Selection of a crystal with a given effective hole mass from crystals of space group R3m that contain phosphorus

This search determines which of 13 crystals of space group R3m that contain phosphorus reaches an effective hole mass of 0.342 mₑ within 0.008 mₑ. The effective hole mass is obtained with PBE in CP2K 2026.2, for one candidate per run. For each candidate, the minimum direct gap from earlier calculations is as follows.

| candidate | minimum direct gap (eV) |
|---|---|
| Al5AsP4 | 2.3 |
| AlGa3As2P2 | 0.9 |
| Al4AsP3 | 2.2 |
| GaInP2 | 0.5 |
| AlGa2In2P5 | 0.8 |
| Al4SbAsP2 | 0.6 |
| Al4As3P | 1.9 |
| CaZnPI | 1.7 |
| Al5Sb2P3 | 0.4 |
| InBSbP | 0.6 |
| Al4Ga3As3P4 | 1.1 |
| Ga5AsP4 | 1.1 |
| Al3In2P5 | 1.6 |

Selection rule, valid for crystals of space group R3m that contain phosphorus: a larger minimum direct gap mostly indicates a larger effective hole mass, according to earlier results.

For Al5AsP4, the first crystal calculated, the effective hole mass comes out as 0.395 mₑ.

Above target. Selecting a smaller minimum direct gap: Al4As3P, minimum direct gap 1.9 eV, result 0.261 mₑ.

Linear estimate: target at minimum direct gap ≈ 2.1 eV. Nearest remaining candidate: Al4AsP3, minimum direct gap 2.2 eV. Result: 0.338 mₑ.

The search is complete: the crystal sought has been identified after three runs.